### Screening crystals of space group Cc that contain phosphorus for a chosen density

Of 10 crystals of space group Cc that contain phosphorus, one was sought with a density of 5.04 g/cm³, within 0.07 g/cm³. The density was calculated candidate by candidate, using r2SCAN in the unnamed code.

Listed below is the mean atomic mass of each candidate, known in advance.

```
candidate	mean atomic mass (u)
Ga2InAsP2	65.19
ZnSnAsP	72.50
CdPbAsP	106.38
BaPI	98.40
Ga3AsP2	57.67
TiGeP2O	39.69
CdSnAsP	84.25
In3AsP2	80.22
SiGe5P8	45.64
GaIn2AsP2	72.71
```

Guide for the choice: in earlier results for crystals of space group Cc that contain phosphorus, those with a higher mean atomic mass mostly also had a higher density.

Started with Ga3AsP2, which gave 4.55 g/cm³.

Too low, so a crystal with a higher mean atomic mass was taken next: ZnSnAsP (mean atomic mass 72.50 u). It gave 5.04 g/cm³.

Its result lay within the tolerance, so this was the crystal looked for. The search ended after two runs.